**Dependence of the volume per atom of Na2NiCl4 (I4_1/amd) on biaxial strain in the (001) plane**

The question addressed here is at which biaxial strain in the (001) plane the volume per atom of Na2NiCl4 (I4_1/amd) comes to 23.00 Å³ within 0.04 Å³. Calculations with PBEsol in the unnamed plane-wave code provide the answer. Calculations are available only at the settings 0, +1.5, +3 and +4.5 %.

The first run, at 0 %, gives 22.56 Å³. It is known that stretching a crystal usually gives it more volume. As the result so far is too low, the search moves to +1.5 %, where the value is 22.77 Å³.

Following a straight line through the two latest results leads to about +3.1 %. The nearest setting, +3 %, produces 23.00 Å³. The result therefore matches the target of 23.00 Å³ within the tolerance, and no further runs are needed.